**Density of Ga3In3As2N4 (P3m1) as a function of biaxial strain in the (10-10) plane**

The question addressed here is at which biaxial strain in the (10-10) plane the density of Ga3In3As2N4 (P3m1) comes to 6.137 g/cm³, allowing a deviation of 0.006 g/cm³. Calculations with PET-OMAD-S, run in UPET, are used to answer it. The settings available for runs are -1, -0.5, 0, +0.5 and +1 %, and each run uses exactly one of them.

The initial run is made at 0 % and gives 6.201 g/cm³. The result up to here was too high. Given that stretching a crystal usually lowers its density, the appropriate next setting was +1 %, and it gave 6.138 g/cm³. That result lies close enough to the target of 6.137 g/cm³, and no further runs were needed.